The thickness of a film with (11-20) faces at which GaAlN2 (P3m1) reaches a target electron affinity

For GaAlN2 (P3m1), we search for the thickness of a film with (11-20) faces that brings the electron affinity to 3.69 eV. A result within 0.01 eV counts as a match. The method is PBEsol, and the program is GPAW. The relaxation of the structures was done beforehand, with PBE. The runs are limited to 4.8, 6.3, 7.9 and 9.5 Å.

The first result, at 9.5 Å, is 3.63 eV.

The search started at one end of the range, and the result was too low. That leaves only the settings on one side. I chose 7.9 Å for the next run. The result was 3.69 eV.

That is close enough to the target of 3.69 eV. The search stops here.